# Finding the biaxial strain in the (001) plane that gives HfW3Mo2N6 (C2/m) the wanted density

Calculations with Quantum ESPRESSO 7.5 at the PBE level are employed to determine the biaxial strain in the (001) plane at which the density of HfW3Mo2N6 (C2/m) equals 13.585 g/cm³ within 0.040 g/cm³. In practice this question can only be addressed at -3.6, -2.4, -1.2 and 0 %, since these are the only settings at which runs are possible.

Starting at -3.6 %, one obtains 14.070 g/cm³. The result so far was too high, and since stretching a crystal usually lowers its density, the next run used -1.2 %, which gave 13.578 g/cm³. This value is within the tolerance of the target, so no further runs were needed, and the search was complete after two runs. An interpolation between the runs places the exact value of 13.585 g/cm³ at about -1.23 %.